### Which share of Mg replaced by Ba gives MgS (rock salt) the wanted volume per atom

For MgS (rock salt), we vary the share of Mg replaced by Ba and calculate the volume per atom with PBEsol in VASP 6.6.1 until it meets 32.15 Å³, within 0.70 Å³. For this question, the workflow performs runs at 0, 25, 50, 75 and 100 % and at no intermediate setting.

The search begins at 75 %, with a result of 29.11 Å³. The value lies below the target. A single run gives no direction, so we try 25 % next and obtain 22.20 Å³.

The last two runs, joined by a straight line, point to roughly 97 %. At 100 %, the nearest available setting, the result is 31.72 Å³. With the result inside the tolerance around the target of 32.15 Å³, the search finishes after three runs.

The table below lists all runs described above in the order in which they were made.

| share replaced (%) | volume per atom (Å³) |
|---|---|
| 75 | 29.11 |
| 25 | 22.20 |
| 100 | 31.72 |